We want to find the biaxial strain in the (001) plane that brings the volume per atom of W2MoSi6 (C2/m) to 13.62 Å³, within 0.02 Å³. The volume per atom is calculated with MACE-MPA-0, using MACE 0.3.16. Only the settings -1, -0.5, 0, +0.5 and +1 % can be used for the calculations.

A first run at 0 % gives 13.53 Å³.

With the result too low, the choice of the next setting follows from the fact that stretching a crystal usually gives it more volume. Running +1 % gives 13.72 Å³.

A straight line through the last two runs reaches the target at about +0.47 %. The nearest available setting is +0.5 %, which gives 13.62 Å³.

This meets the tolerance, and no further runs are needed.